# Searching crystals of the CsCl type for a chosen maximum zone-centre phonon frequency without LO shift

In this example, the question is which of 10 crystals of the CsCl type has a maximum zone-centre phonon frequency without LO shift of 72 cm⁻¹, within 6 cm⁻¹. We calculate the maximum zone-centre phonon frequency without LO shift for one candidate at a time, using PBE in VASP.

Before starting, here is the mean atomic mass of each candidate, which is already known.

| candidate | mean atomic mass (u) |
|---|---|
| AlFe | 41 |
| InAg | 111 |
| GdCu | 110 |
| MnZn | 60 |
| CoGe | 66 |
| ZnPb | 136 |
| InIr | 154 |
| KBr | 60 |
| AgPb | 158 |
| CsAu | 165 |

For crystals of the CsCl type, earlier results show a common pattern: when the mean atomic mass is higher, the maximum zone-centre phonon frequency without LO shift is mostly lower. Let's use that to pick candidates.

First on the list is MnZn, which gives a maximum zone-centre phonon frequency without LO shift of 234 cm⁻¹. That is too high, so next is a crystal with a higher mean atomic mass: ZnPb, at 136 u. It gives 82 cm⁻¹. Using a straight line through the two latest results, the estimate is a mean atomic mass of about 141 u. Of the candidates left, InIr (154 u) is closest, and its result is 152 cm⁻¹. Contrary to expectation, InIr moved the result away from the target. The mean atomic mass alone does not decide the outcome, and the search goes on. Because the result is too high, we choose CsAu, whose mean atomic mass of 165 u is higher. Its result is 48 cm⁻¹. From the last two results, a linear estimate points to a mean atomic mass of roughly 162 u. We try AgPb, whose mean atomic mass of 158 u is nearest, and obtain 73 cm⁻¹. This is the crystal we were looking for, so the search is finished.